A search for a set transverse speed of sound across crystals of space group P4/mmm

Among 15 crystals of space group P4/mmm, we look for one whose transverse speed of sound equals 0.83 km/s within 0.10 km/s. UPET calculates the transverse speed of sound at the PET-OMAD-S level for one candidate at a time. The following table gives the volume per atom of the candidates, taken from earlier calculations.

\begin{tabular}{lr}
\hline
candidate & volume per atom (Å³) \\
\hline
Cs2AuPBr6 & 30.5 \\
Zr2CN & 12.2 \\
ZrHfCN & 12.0 \\
MgZn2Cu & 14.4 \\
ZrNbCN & 11.5 \\
HfGeN2 & 11.5 \\
MgCdTeSe & 24.1 \\
Al3Cu & 14.6 \\
LaAgPb5 & 29.0 \\
ZnSnSe2 & 22.4 \\
MgZnAg6 & 16.4 \\
TiVC2 & 9.3 \\
TiTaW2 & 16.1 \\
ScZrRu2 & 16.3 \\
AlRh2Mo & 13.7 \\
\hline
\end{tabular}

The choice draws on earlier results for crystals of space group P4/mmm: where the volume per atom is larger, the transverse speed of sound is mostly lower. The first candidate is ZrNbCN, with a transverse speed of sound of 4.44 km/s. That is too high, so the next candidate has a larger volume per atom: LaAgPb5, at 29.0 Å³. It gives 0.80 km/s. That value meets the target, which identifies this crystal and ends the search.